For AlSb (zinc blende), which pressure brings the band gap to 0.97 eV, within 0.01 eV? We calculate it with PBEsol, using Quantum ESPRESSO 7.5. Only 0, 2, 4 and 6 GPa are possible settings for a run here.

The first run, at 0 GPa, gives 1.14 eV. The first run used an end of the available range and gave a value above the target. Only settings on one side remain, so 4 GPa is run next. It gives 1.03 eV. A straight line through the last two runs reaches the target at about 6.2 GPa. The nearest available setting is 6 GPa, and it gives 0.97 eV. This is close enough to 0.97 eV, within the tolerance. The search ends after three runs.